We search 9 crystals that contain lithium for an elastic constant C44 of 18.2 GPa, allowing 0.8 GPa. The candidates are calculated one after another with PET-MAD-S 1.6, using UPET. Earlier calculations give the volume per atom of each candidate, as listed in the table below.

| candidate | volume per atom (Å³) |
|---|---|
| LiAl2AgSe4 (I-4) | 23.932 |
| Li4IN (R-3m) | 15.649 |
| LiGaS2 (P3m1) | 19.996 |
| Li2AlInTe4 (I-4) | 31.571 |
| LiAl2AgS4 (I-4) | 20.607 |
| LiAl2AgTe4 (I-4) | 30.241 |
| LiAlAg2 (Heusler) | 15.566 |
| LiGaPdH6 (P-31c) | 8.633 |
| LiSbTe2 (R-3m) | 28.282 |

The choice is guided by earlier results for crystals that contain lithium, in which a larger volume per atom mostly comes with a lower elastic constant C44.

1. We begin with LiAlAg2. Its elastic constant C44 comes out as 62.4 GPa.
2. Too high. A larger volume per atom should help, so the next candidate is Li2AlInTe4, with a volume per atom of 31.571 Å³. It gives 18.6 GPa.

Its value matches the target of 18.2 GPa within the tolerance, and the search stops after two runs.